Tuning the volume per atom of GaN (wurtzite) by isotropic strain

Target: a volume per atom of 11.23 Å³ ± 0.05 Å³ for GaN (wurtzite). Parameter varied: isotropic strain. Method: LDA, the unnamed code. Calculations can be carried out at the following settings only: 0, +0.6, +1.2, +2.4 and +3 %.

At +2.4 % the first result is 11.87 Å³.

The current result is too high. It is known that a stretched lattice has more volume per atom, so the search moves to +0.6 %, where the value is 11.25 Å³. The value is within the tolerance, which ends the search after two runs.